The search covers 12 crystals of space group P-43m, with the goal of a density of 4.849 g/cm³ within 0.200 g/cm³. One candidate at a time is calculated with PBEsol+D3(BJ), run in SIESTA 5.4.2. The mean atomic mass is already known for each candidate and is listed in the following table.

```
candidate  mean atomic mass (u)
Ag4SO                      79.9
Zn4SeS3                    54.6
Zn4Te3Se                   90.4
Cs4SeS4                    82.1
Ga3AlAs4                   67.0
MgCd3S4                    61.2
Au4SO                     139.3
ZnCd3Te4                  114.1
Na7LiO4                    19.3
AlGa3P4                    45.0
Li3SbO4                    25.8
Al3GaP4                    34.3
```

The search is guided by a trend seen in earlier results for crystals of space group P-43m, where a higher mean atomic mass mostly comes with a higher density.

1. Starting with ZnCd3Te4, we obtain 5.962 g/cm³.
2. The value is above the target. The next candidate therefore has a lower mean atomic mass: Zn4Te3Se, at 90.4 u, gives 5.670 g/cm³.
3. Joining the last two results with a straight line points to a mean atomic mass of about 23.8 u. Among those still untried, Li3SbO4 (25.8 u) is nearest, and its result is 2.253 g/cm³.
4. A straight line through the last two results puts the target at a mean atomic mass of about 74.9 u. Of the candidates left, Ag4SO (79.9 u) comes nearest, and it gave 6.532 g/cm³.
5. A straight line through the last two results puts the target at a mean atomic mass of about 58.6 u. Of the crystals left, MgCd3S4 comes nearest (61.2 u), and it gives 4.260 g/cm³.
6. A straight line through the last two results puts the target at a mean atomic mass of about 66.0 u. Of the crystals left, Ga3AlAs4 comes nearest (67.0 u), and it gives 4.928 g/cm³.

This crystal meets the requirement, and the search is complete after six runs.